## Search among crystals that contain cadmium for a target effective hole mass

The search covers 11 crystals that contain cadmium, with a target effective hole mass of 0.187 mₑ and a tolerance of 0.020 mₑ. Calculations are made with PBEsol+D3(BJ) in SIESTA 5.4.2, one candidate at a time. Earlier calculations give the following values of minimum direct gap for the candidates.

| candidate | structure | minimum direct gap (eV) |
|---|---|---|
| NaCdHBr2 | Pmmm | 2.401 |
| Cd3HgSe2S2 | Pmm2 | 0.461 |
| MgCd3Se2S2 | R3m | 1.008 |
| ZnCdAsI | P3m1 | 0.407 |
| MgCd4Se5 | I-4m2 | 1.014 |
| Mg6Cd2SeS7 | Cm | 2.436 |
| BaCdC2O6 | R-3m | 2.732 |
| Cd4HgSe5 | I-4m2 | 0.339 |
| Mg2ZnCdSe4 | P3m1 | 1.468 |
| CdPbTe2 | P3m1 | 1.446 |
| Mg4CdTeS4 | R3m | 0.740 |

The choice is guided by a trend seen in earlier results for crystals that contain cadmium: the minimum direct gap and the effective hole mass mostly rise together.

BaCdC2O6 is calculated first, giving 1.927 mₑ. The result is too high. Cd4HgSe5, whose minimum direct gap is smaller at 0.339 eV, follows and gives 0.096 mₑ. A linear estimate from the last two results places the target near a minimum direct gap of 0.458 eV. The closest remaining candidate, Cd3HgSe2S2 at 0.461 eV, yields 0.164 mₑ. The result is too low. Mg4CdTeS4, whose minimum direct gap is larger at 0.740 eV, follows and gives 0.333 mₑ. For the target of 0.187 mₑ, the search was concluded without a result. It is inferred from the computed values and the search rule that a minimum direct gap between 0.461 eV and 0.740 eV would be needed. No untried candidate is found in that window. The closest computed value, 0.164 mₑ, belongs to Cd3HgSe2S2.